The goal is a minimum direct gap of 1.522 eV, within 0.060 eV. We test 12 crystals of space group P3m1 one by one, using r2SCAN in VASP. The structures come from an earlier relaxation with PBEsol.

For each candidate, the known mean atomic mass is given below.

| candidate | mean atomic mass (u) |
|---|---|
| TiSi2C3 | 23.3 |
| ScAuSe2 | 100.0 |
| Al2GaBP4 | 32.3 |
| Ca2SbCl | 59.3 |
| Al4GaBN6 | 22.7 |
| Sr2SbCl | 83.1 |
| Ga2InAs3 | 79.8 |
| Mg2Cd4Te3Se3 | 93.2 |
| La2AsN | 91.7 |
| Mg2SbCl | 51.5 |
| Cd2TeSe | 107.8 |
| Si7Ge | 33.7 |

For crystals of space group P3m1, mean atomic mass and minimum direct gap mostly move in opposite directions in earlier results. A higher mean atomic mass therefore suggests a smaller minimum direct gap.

1. For ScAuSe2, the first candidate, the minimum direct gap is 0.225 eV.
2. Since this is too low, a crystal with a lower mean atomic mass is taken next: Ca2SbCl, with a mean atomic mass of 59.3 u, which gives 1.725 eV.
3. Since the value is too high, we try Sr2SbCl. Its mean atomic mass of 83.1 u is higher. The result is 1.581 eV.

The result is close enough to 1.522 eV, so this is the crystal looked for.